Which of these 14 crystals of space group P4/mmm comes to a mean nearest-neighbour distance of 2.8192 Å, within 0.0400 Å? Each is calculated in turn with MACE-MPA-0 using MACE 0.3.16. The table below gives the known mean atomic mass of every candidate.

| candidate | mean atomic mass (u) |
|---|---|
| CdHgS2 | 94 |
| ZnIn2GeO6 | 46 |
| YHfRu2 | 117 |
| NbCo2Rh | 78 |
| AlGaRu2 | 75 |
| ZnPt5Si | 153 |
| SnPbTeSe | 133 |
| Ta4WMo5 | 139 |
| Hg2Sn2Te3Se | 138 |
| TaRu | 141 |
| Ta3Ru5W2 | 142 |
| ZrTiCd2O6 | 46 |
| Ba3Zr2TiO9 | 52 |
| BaNbPO2 | 59 |

Earlier results for crystals of space group P4/mmm show that those with a higher mean atomic mass mostly have a larger mean nearest-neighbour distance. This guides the choice among the candidates.

First comes ZrTiCd2O6, whose mean nearest-neighbour distance is 2.1172 Å.

Too low. The next candidate should have a higher mean atomic mass, so we take Hg2Sn2Te3Se (138 u). Its result is 3.0588 Å.

A straight line through the last two results puts the target at a mean atomic mass of about 115 u. Of the remaining candidates, YHfRu2 comes nearest, with 117 u, and it gives 2.8465 Å.

Its value matches the target of 2.8192 Å within the tolerance, so this is the crystal the search looked for.